This memo sets out a search for the pressure giving MgF2 (rutile) a lattice parameter a of 4.5036 Å within 0.0060 Å, using r2SCAN calculations in VASP. Only the settings 0, 2.5, 5, 7.5 and 10 GPa are available for calculation.

The initial run was made at 0 GPa and gave 4.6047 Å.

With the current result too high, the search moves to 2.5 GPa, because pressure usually shortens the lattice parameters. The new value is 4.5693 Å.

The last two runs, joined by a straight line, point to about 7.1 GPa. The run at 7.5 GPa, the nearest available, gives 4.5072 Å.

This is within tolerance of the target, so the search ends after three runs.